To find the biaxial strain in the (001) plane at which the mean nearest-neighbour distance of Zn5HgSe6 (Pm) comes to 2.511 Å, give or take 0.001 Å, I did a series of SevenNet-l3i5 runs in SevenNet. The only settings available for runs are -1, 0, +1 and +2 %.

The first run, at 0 %, gives 2.501 Å. The result so far is too low. Since stretching a crystal usually moves its atoms apart, I moved to +1 %, which gives 2.507 Å.

By a straight line through the two latest results the target lies at about +1.7 %. At +2 %, the closest available, I get 2.511 Å. This lies within the tolerance, which ends the search after three runs.